To find the biaxial strain in the (001) plane at which the mean nearest-neighbour distance of Pd2Pt2Si3Ge (Pm) is 2.426 Å, within 0.001 Å, I ran a series of calculations with PET-OMAD-S in UPET 0.3.1. I should add that I can only run the calculations at -4.5, -3, -1.5 and 0 % and at nothing in between.

At 0 %, the first calculation came out at 2.436 Å.

Since the value was too high and stretching a crystal usually moves its atoms apart, the sensible next step was -1.5 %. It gave 2.432 Å.

The change was in the right direction, only too small, so I moved further to -3 %. That gave 2.426 Å.

Since this lies within the tolerance, the search was complete after three runs.